**Biaxial strain in the (0001) plane as a handle on the density of NbW3S8 (P-6m2)**

At which biaxial strain in the (0001) plane does the density of NbW3S8 (P-6m2) come to 7.531 g/cm³, within 0.020 g/cm³? Calculations with LDA in SIESTA answer this. Runs can only be set up at the following settings: -3, -2, -1 and 0 %.

Starting at 0 %, the result is 7.276 g/cm³.

So far the result is too low, and it is known that stretching a crystal usually lowers its density. The search therefore continues with −2 % and obtains 7.521 g/cm³. That is close enough to 7.531 g/cm³ to lie within the tolerance, so the search stops after two runs.